## A crystal with the chosen volume per atom among crystals of space group P6_3mc

Of 12 crystals of space group P6_3mc, I want the one whose volume per atom is 39.88 Å³, within 0.50 Å³. Calculations with PBE+D3(BJ) in VASP 6.6.1 are done for one candidate at a time. The mean atomic mass of each candidate is already known and is listed below.

| candidate | mean atomic mass (u) |
|---|---|
| TiS2 | 37.33 |
| YTeCl | 83.99 |
| GeC | 42.32 |
| In2SbI | 119.58 |
| SnS2 | 60.94 |
| NbBiC2 | 81.48 |
| TaSe2 | 112.96 |
| WAsBr | 112.89 |
| InS | 73.44 |
| SnSe2 | 92.22 |
| BiTeF | 118.53 |
| GaSe | 74.35 |

For crystals of space group P6_3mc, those whose mean atomic mass is higher have mostly had a volume per atom that is larger as well, according to earlier results. That guides which candidate comes next.

First candidate: GeC, with a volume per atom of 11.95 Å³.

The result is below the target. I turn to a crystal with a higher mean atomic mass, In2SbI (119.58 u), which gives 40.10 Å³.

This is the crystal that was looked for, so the search ends here.